# Finding the biaxial strain in the (100) plane that gives LiC (Immm) a chosen band gap

I want to find the biaxial strain in the (100) plane at which LiC (Immm) has a band gap of 5.454 eV, within 0.004 eV. For this I use PBE0@PBE in GPAW 26.7.0. Before these calculations, the structures had been relaxed with another method, namely PBE. Runs are possible at -2.25, -1.5, -0.75 and 0 %, and at no other settings.

The first run, at -0.75 %, gives 5.402 eV. So far the result is too low, but one point alone does not show the direction. At -2.25 % I obtain 5.452 eV. This is near enough to 5.454 eV, and the search is finished.